Looking through point defects in crystals that contain nitrogen for a wanted maximum gap near the Fermi level

The task is to pick out, from 10 point defects in crystals that contain nitrogen, a crystal whose maximum gap near the Fermi level is 0.494 eV within 0.090 eV. Candidates are run one after another with PBEsol in VASP 6.6.1. Earlier calculations already give the distance to the site's neighbours of every candidate. Listed below.

\begin{tabular}{lrrr}
\hline
candidate & crystal structure & defect & mean distance to neighbours (Å) \\
\hline
GaAl3N4 & Pm-3m & O-doped, cell of 32 atoms & 2.12 \\
Si2GeN4 & Cc & Ga-doped, cell of 28 atoms & 1.89 \\
Mg3BN3 & P6\_3/mmc & F-doped, cell of 42 atoms & 1.98 \\
Si3N4 & P6\_3/m & C-doped, cell of 42 atoms & 1.81 \\
AlGa2N3 & Cmc2\_1 & Ge-doped, cell of 24 atoms & 1.92 \\
SiGe2Sn3N8 & Pm & 12.5\% C & 1.84 \\
ScAlN2 & R-3m & Sn-doped, cell of 28 atoms & 2.17 \\
Ge2SiN4 & I-42d & B-doped, cell of 28 atoms & 1.60 \\
YSc2InN4 & R3m & 25\% Mg, −2.4\% biaxial strain in the (0001) plane & 2.27 \\
Al2Ga3InN6 & P3m1 & Cd-doped, cell of 48 atoms & 2.16 \\
\hline
\end{tabular}

In earlier results for point defects in crystals that contain nitrogen, a smaller maximum gap near the Fermi level was mostly found together with a larger distance to the site's neighbours. This steers the choice.

1. Started with C-doped Si3N4. Its maximum gap near the Fermi level comes out at 2.775 eV.
2. That is above the target. Moved to a larger distance to the site's neighbours with YSc2InN4 with 25% Mg, at 2.27 Å. Result: 0.523 eV.

This meets the target. Crystal YSc2InN4 with 25% Mg, result 0.523 eV, total two runs.